### Finding the pressure that gives Mg2FeH6 (Fm-3m) the wanted band gap

Using PBEsol in VASP 6.6.1, we look for the pressure at which the band gap of Mg2FeH6 (Fm-3m) equals 1.88 eV to within 0.01 eV. Keep in mind that calculations are available only at 0, 5, 10 and 20 GPa, so the answer has to be one of these settings.

The calculation at 10 GPa comes out at 1.84 eV. The result falls short of the target. A second point is needed to see the trend, and at 5 GPa we find 1.81 eV. The linear estimate through the last two runs is about 16.7 GPa. At 20 GPa, the nearest setting available, the result is 1.90 eV. There is no setting that works. The target of 1.88 eV falls between the results of the neighbouring settings 10 GPa and 20 GPa, and neither result is close enough. We take 20 GPa, the closer of the two, which gives 1.90 eV. Connecting the two results with a straight line, the target is reached at about 16.7 GPa.